Goal: a density of 3.881 g/cm³ (within 0.020 g/cm³) for AlAs (zinc blende), to be reached by adjusting the share of As replaced by Sb. All runs used PET-OMat-S in UPET. We could run the calculations at 0, 25, 50, 75 and 100 %, and at no other settings.

A first calculation at 0 % gave 3.592 g/cm³. The result of the first run, made at an end of the range of settings, was too low. That left only the settings on one side. 25 % was tried next and gave 3.751 g/cm³. Fitting a straight line to the last two runs gave about 45 %. The closest setting on hand, 50 %, was run next and gave 3.888 g/cm³. That met the target within the tolerance. The search was closed after three runs.